## Finding the biaxial strain in the (001) plane that gives HfSnTe4 (I-4) a chosen minimum direct gap

We seek the biaxial strain in the (001) plane at which HfSnTe4 (I-4) has a minimum direct gap of 0.725 eV, to within 0.006 eV. The answer comes from SCAN calculations run in VASP. The geometries used here come from an earlier relaxation with PBE. The accessible settings are limited to -2.4, -1.2, 0, +1.2 and +2.4 %.

Starting at 0 %, the calculation returns 0.761 eV. Since the value is too high and one run gives no trend, a further run follows at +1.2 %. It gives 0.783 eV. A straight line through the last two runs reaches the target at about -2.0 %. The nearest available setting is -2.4 %, which gives 0.684 eV. A linear estimate based on the two most recent runs gives about -0.9 %. The nearest setting available is -1.2 %, and the result there is 0.729 eV. With this value the target is reached within the tolerance. The search is complete.

The following table summarizes every run in chronological order.

```
strain (%)	minimum direct gap (eV)
0	0.761
1.2	0.783
-2.4	0.684
-1.2	0.729
```